### Mean nearest-neighbour distance of HfSnS4 (P-3m1) versus pressure: search for a target value

The aim is to find the pressure at which the mean nearest-neighbour distance of HfSnS4 (P-3m1) reaches 2.553 Å, within 0.001 Å. Calculations with PBE+D3(BJ) in GPAW 26.7.0 are used. Results can be obtained for 0, 0.5, 1 and 2 GPa, but not for intermediate or other settings.

We start at 0 GPa and obtain 2.560 Å.

The current value is too high, and pressure usually brings the atoms closer together. The search therefore moves to 1 GPa, which yields 2.553 Å.

The result is within tolerance, which ends the search after two runs.